## Search among crystals that contain carbon for a crystal with a given phonon-limited resistivity at 300 K

Among 8 crystals that contain carbon, a crystal with a phonon-limited resistivity at 300 K of 25 μΩ cm, within 1 μΩ cm, was sought. Candidates were calculated one after another using PBEsol in the unnamed code. Values of Drude plasma energy for each candidate, taken from earlier calculations, were as follows.

| candidate | Drude plasma energy (eV) |
|---|---|
| ZrHf2C2N (P-3m1) | 5.283 |
| Ta2NbCN2 (Amm2) | 3.719 |
| Zr3C2N (P-3m1) | 5.166 |
| HfTaNbC3 (Imm2) | 6.296 |
| TaNbMoC2 (R3m) | 5.640 |
| HfTaVC2 (R3m) | 2.648 |
| Zr2C (CdI2 type) | 3.220 |
| ZrNbCN (P3m1) | 3.644 |

Among crystals that contain carbon, a higher Drude plasma energy had mostly gone with a lower phonon-limited resistivity at 300 K in earlier results, and the choice was guided by this.

1. The first calculation, for ZrNbCN, gave 21 μΩ cm.
2. Being too low, the value called for a crystal with a lower Drude plasma energy. Zr2C, at 3.220 eV, was chosen and gave 25 μΩ cm.

The tolerance was met with this crystal, and the search ended.